To find the biaxial strain in the (001) plane at which CuCl2 (C2/m) attains a density of 3.624 g/cm³, within 0.007 g/cm³, we performed a series of PET-OMat-S+D3(BJ) calculations with UPET. Since runs are possible only at -2.25, -1.5, -0.75 and 0 %, the answer is restricted to these values.

An initial calculation at 0 % yields 3.541 g/cm³. It is known that stretching a crystal usually lowers its density. As the current result was too low, this pointed to −0.75 % as the next setting, and the run there gave 3.577 g/cm³. Drawing a straight line through the last two points suggests that the target is reached at roughly −1.73 %. At the nearest available setting, −1.5 %, the calculation yields 3.611 g/cm³. Because the value moved towards the target but fell short, we went on to −2.25 %, where the calculation yields 3.646 g/cm³. The search closed without success. Of the two adjacent settings −2.25 % and −1.5 %, whose results enclose the target of 3.624 g/cm³, −1.5 % comes nearer with 3.611 g/cm³, but still lies outside the tolerance, as does the other. Interpolating linearly between them gives about −1.78 % for the target.